Here I look among 12 crystals of space group Imm2 for one with a formation energy of −1.4103 eV/atom within 0.0600 eV/atom, calculating each candidate in turn with PBEsol in Quantum ESPRESSO.

I start from the mean nearest-neighbour distances found in earlier calculations, listed here for each candidate.

| candidate | mean nearest-neighbour distance (Å) |
|---|---|
| SiGe | 2.38 |
| ScGaCu2O4 | 1.88 |
| MgCd2S3 | 2.47 |
| VNiPt | 2.57 |
| Mg4H5F3 | 1.95 |
| Au2GeS3 | 2.32 |
| In5As3P2 | 2.57 |
| LaScInN3 | 2.22 |
| ScAlInN3 | 2.12 |
| Ga2InSbAs2 | 2.52 |
| Al3In2P5 | 2.39 |
| NaLiGe2 | 2.57 |

Earlier results for crystals of space group Imm2 show that those with a larger mean nearest-neighbour distance mostly have a higher formation energy. I use this to choose the next candidate.

First I calculate ScGaCu2O4: −1.8700 eV/atom.

The result is below the target. Next I try ScAlInN3, whose mean nearest-neighbour distance is larger (2.12 Å), and obtain −0.9794 eV/atom.

Linear estimate: a mean nearest-neighbour distance of about 2.00 Å. Among the remaining crystals Mg4H5F3 is closest, with 1.95 Å, and I find −1.4426 eV/atom.

That matches the target of −1.4103 eV/atom within the tolerance, so I stop here.